Question: at which pressure does the mean nearest-neighbour distance of AlGa2InO6 (R3) reach 1.926 Å, within 0.001 Å? I answer it with PBEsol calculations in VASP 6.6.1. I can only run the calculations at 0, 2, 4 and 6 GPa.

At 0 GPa the first run gives 1.932 Å. Pressure usually brings the atoms closer together. With the current value too high, that points me to 4 GPa, and the run there gives 1.921 Å. Taking the last two points as a straight line puts the target at roughly 2.2 GPa, so I go to 2 GPa, the nearest setting. It gives 1.926 Å. The result matches the target of 1.926 Å closely enough, so I end the search.